The question was which of 9 crystals of space group Cm comes to a minimum direct gap of 0.263 eV, within 0.060 eV. I calculated the minimum direct gap one candidate at a time with PBEsol in FLEUR. I should add that the structures used here had already been relaxed with r2SCAN. I started from the known mean atomic mass of each candidate, listed in the table below.

| candidate | mean atomic mass (u) |
|---|---|
| YScAl2N4 | 30 |
| Ge2BiSbTe5 | 124 |
| YGaIn4N6 | 58 |
| AlGaIn4N6 | 53 |
| YScIn2N4 | 52 |
| Y3Sc2In3N8 | 51 |
| MgZnO2 | 30 |
| Cd4TeSeS2 | 90 |
| HfTi3O8 | 38 |

Since earlier results for crystals of space group Cm show that a higher mean atomic mass mostly comes with a smaller minimum direct gap, I let this guide the choice. To begin with I took HfTi3O8, which gave 2.545 eV. To bring the value down, the next candidate needed a higher mean atomic mass, so I took Cd4TeSeS2 (90 u), which gave 0.324 eV. Being too high, the result pointed to a crystal with a higher mean atomic mass. That was Ge2BiSbTe5, at 124 u, with a result of 0.255 eV. That makes this crystal the one being looked for, and the search stops here.